Identifying a crystal with a prescribed maximum atomic spin moment among crystals of space group P4/mmm

Among 9 crystals of space group P4/mmm, one with a maximum atomic spin moment of 2.81 μB within 0.10 μB is sought. Candidates are calculated one after the other with PBEsol using Quantum ESPRESSO.

Values of the mean nearest-neighbour distance, obtained in earlier calculations, are available for all candidates and are given below.

```
candidate   mean nearest-neighbour distance (Å)
Mn3Zn4Mo                                 2.5539
Al2CoNi                                  2.4632
MnAl4Co2Ni                               2.4691
Mn3Zn4W                                  2.5529
MnFePt2                                  2.6619
Mn2Co5Pt                                 2.4209
Mn3Zn4Cr                                 2.5555
FeNiPt2                                  2.6320
ZrTi2PbO6                                2.0769
```

The choice of candidates draws on earlier results for crystals of space group P4/mmm, which indicate that a larger mean nearest-neighbour distance mostly goes together with a larger maximum atomic spin moment. As the first candidate, Al2CoNi is calculated, yielding a maximum atomic spin moment of 0.39 μB. Since the result falls short of the target, the next candidate is chosen with a larger mean nearest-neighbour distance. This is MnFePt2, with a mean nearest-neighbour distance of 2.6619 Å, and its calculation yields 3.21 μB. The straight line defined by the last two results reaches the target at a mean nearest-neighbour distance of approximately 2.6337 Å. The next calculation is therefore made for FeNiPt2, whose mean nearest-neighbour distance of 2.6320 Å is closest, and gives 3.19 μB. The result is above the target, which points to a crystal with a smaller mean nearest-neighbour distance. For Mn3Zn4Cr, with a mean nearest-neighbour distance of 2.5555 Å, the value obtained is 2.88 μB. This crystal is therefore the one that was sought, and the search ends after four runs.